The aim is to find, among 15 crystals of two elements, one with an isotopically pure lattice thermal conductivity at 300 K of 57.85 W/(m K) (tolerance 10.00 W/(m K)). Candidates are calculated one by one using r2SCAN in VASP. Earlier calculations give the following values of transverse speed of sound for the candidates:

| candidate | transverse speed of sound (km/s) |
|---|---|
| Si7Ge (I-42m) | 4.984 |
| SiC (P6_3mc) | 7.961 |
| Al2O3 (R-3c) | 6.493 |
| Si7Sn (Amm2) | 4.464 |
| AlN (NiAs type) | 7.109 |
| Mg2Si (antifluorite) | 5.078 |
| SiO2 (P3_221) | 4.109 |
| InSb (zinc blende) | 2.012 |
| CaF2 (fluorite) | 3.746 |
| AlN (wurtzite) | 6.395 |
| CdS (wurtzite) | 1.902 |
| SnO2 (I4_1/amd) | 3.028 |
| TiO2 (I4_1/amd) | 4.043 |
| MgTe (rock salt) | 2.669 |
| InP (zinc blende) | 2.722 |

For crystals of two elements, earlier results link a higher transverse speed of sound to a higher isotopically pure lattice thermal conductivity at 300 K in most cases, so candidates were chosen with this in mind.

1. MgTe is calculated first and gives 5.02 W/(m K).
2. Too low. Moving to a higher transverse speed of sound, the search takes CaF2, at 3.746 km/s, which returns 12.44 W/(m K).
3. With the result too low, the next choice is Si7Sn, which has a higher transverse speed of sound (4.464 km/s). The calculation gives 55.80 W/(m K).

As this is close enough to the target of 57.85 W/(m K), no further crystals were examined.